We are looking for a crystal among 13 crystals of four elements whose maximum zone-centre phonon frequency without LO shift is 427 cm⁻¹ to within 30 cm⁻¹. The maximum zone-centre phonon frequency without LO shift is calculated for one candidate after another, using PET-OMat-S in UPET 0.3.1. Earlier calculations already give the volume per atom of each candidate, as listed in the following table.

```
candidate    structure  volume per atom (Å³)
LiGaTeS           Aem2                 25.48
Mg2NbAlS6           R3                 20.49
CdGeB2C         Pmn2_1                 14.18
TiVMnCu           P4mm                 13.11
AlGa2BiP4           Pm                 23.18
ZrTiNbN3          P3m1                 10.91
Hg6TeSe3S2          P2                 28.60
CoNiSiGe        Pmn2_1                 12.69
Ta2Nb3CN4         Amm2                 11.16
Na2FeCoAs2       P-4m2                 17.80
Ni3Ir3Si2Ge        P-6                 12.76
Y2GaBN4             Pm                 12.26
Zn2AuPdGe2         R3m                 18.70
```

Earlier results for crystals of four elements show that those with a larger volume per atom mostly have a lower maximum zone-centre phonon frequency without LO shift. We used this to guide our choice of candidates.

The first candidate is TiVMnCu, and its maximum zone-centre phonon frequency without LO shift comes out as 316 cm⁻¹. The result is below the target. Following the rule of thumb, we turn to a smaller volume per atom and try ZrTiNbN3 (10.91 Å³), which gives 529 cm⁻¹. The last two results define a straight line, which meets the target at a volume per atom of about 11.96 Å³. Of the remaining candidates, Y2GaBN4 with 12.26 Å³ is nearest to this, and it gives 1194 cm⁻¹. With Y2GaBN4, the value went the wrong way, contrary to what the rule of thumb suggests. Evidently the volume per atom alone does not decide the outcome. We carry on. Since we are above the target, we look for a larger volume per atom. For Ni3Ir3Si2Ge it is 12.76 Å³, and the result is 393 cm⁻¹. We need to bring the value up, so the next crystal should have a smaller volume per atom. We pick CoNiSiGe (12.69 Å³) and get 398 cm⁻¹. This is the crystal we were looking for, so the search ends here after five runs.